Our goal is to find, among 15 crystals that contain aluminium, a crystal with an effective electron mass of 0.35 mₑ, to within 0.01 mₑ. The effective electron mass is calculated with r2SCAN in VASP 6.6.1, one candidate at a time. From earlier calculations, we already know the band gap of each candidate:

| candidate | band gap (eV) |
|---|---|
| AlGa2In2P5 (R3m) | 1.183 |
| Al2GaIn2N5 (I-4m2) | 1.369 |
| AlIn6As7 (Cm) | 0.370 |
| AlGa2BAs4 (Cm) | 0.796 |
| Al2GaIn3N6 (P3m1) | 0.581 |
| Al3Ga2InAs5P (Cm) | 1.492 |
| Sc4AlBN6 (P3m1) | 2.184 |
| Sc2AlGa2N5 (R3m) | 1.776 |
| ScAl3In2N6 (P3m1) | 1.111 |
| Al2TeC (I-42d) | 1.075 |
| YAlGa2N4 (R3m) | 1.270 |
| Al2Ga2SbAs2P (Ama2) | 1.051 |
| Al5GaIn2As8 (Imm2) | 1.141 |
| AlB4N5 (R3m) | 3.469 |
| AlCdS2Cl (P2/m) | 1.783 |

Among crystals that contain aluminium, earlier results show that a larger band gap mostly comes with a larger effective electron mass. This guides which candidate we try next. Our first choice is ScAl3In2N6, and we get 0.27 mₑ. With the value below the target, Al3Ga2InAs5P is tried next for its larger band gap of 1.492 eV. The result is 0.11 mₑ. That went the wrong way: Al3Ga2InAs5P took us away from the target. The band gap is only a rough guide. As the result falls short of the target, Sc4AlBN6, with a larger band gap of 2.184 eV, is calculated next and gives 0.35 mₑ. This is the one, so we stop the search here.